## Picking out one of the crystals of three elements by its electronic permittivity

The question is which of 14 crystals of three elements has an electronic permittivity of 9.74, within 0.20. We calculate the electronic permittivity with PBE in Quantum ESPRESSO, one candidate at a time.

Each candidate's band gap is already known from earlier calculations, and the table shows them.

| candidate | structure | band gap (eV) |
|---|---|---|
| MgBe2P2 | P-3m1 | 0.675 |
| CaHfO3 | cubic perovskite | 3.729 |
| Rb3NaH4 | Pm-3m | 1.515 |
| CsMgF3 | cubic perovskite | 6.712 |
| Li2SnF6 | P-31m | 5.001 |
| NaLi3H4 | Pmmm | 3.332 |
| CsNa3F4 | Pm-3m | 3.687 |
| CaBi2O4 | Cmcm | 1.134 |
| PbZrO3 | P4mm | 2.240 |
| SiGe3O8 | P2 | 2.197 |
| KAsF6 | R-3 | 5.019 |
| MgZn3O4 | I-42m | 1.315 |
| NaLiH2 | P4/mmm | 3.720 |
| KNaCl2 | P-3m1 | 4.909 |

For crystals of three elements, the band gap and the electronic permittivity have mostly moved in opposite directions in earlier results: a larger band gap, a lower electronic permittivity. That tells us where to look next.

1. First we calculate Rb3NaH4. The result is 2.97.
2. The value is below the target, so we move to MgBe2P2, with its smaller band gap of 0.675 eV. It gives 9.62.

That is within the tolerance, so this crystal is the one we were looking for, found after two runs.